Among 9 crystals that contain lithium, we look for one with an elastic constant C11 of 218.88 GPa, within 6.00 GPa. Each candidate is calculated in turn, using SevenNet-l3i5+D3(BJ) in SevenNet.

We already have the formation energy for each candidate from previous calculations:

```
candidate        formation energy (eV/atom)
Na3LiS4 (P-3m1)                     -0.9632
LiScO2 (R-3m)                       -2.9080
KLiTaNbO6 (R3)                      -2.5675
KLiTa2O6 (R3)                       -2.6863
Li2SbOF5 (P3_1)                     -2.5012
LiAsO2 (R-3m)                       -1.2223
LiTaNbAgO6 (R3)                     -2.2085
RbLiIBr (R3m)                       -1.6751
LiGaSe2 (I-42d)                     -0.9089
```

In earlier results for crystals that contain lithium, candidates with a higher formation energy have mostly had a lower elastic constant C11, which points the search in a useful direction. The first candidate is Li2SbOF5, with an elastic constant C11 of 92.11 GPa. To bring the value up, we pick LiScO2, whose formation energy of -2.9080 eV/atom is lower. This yields 220.79 GPa. The search is therefore over: this crystal meets the requirement.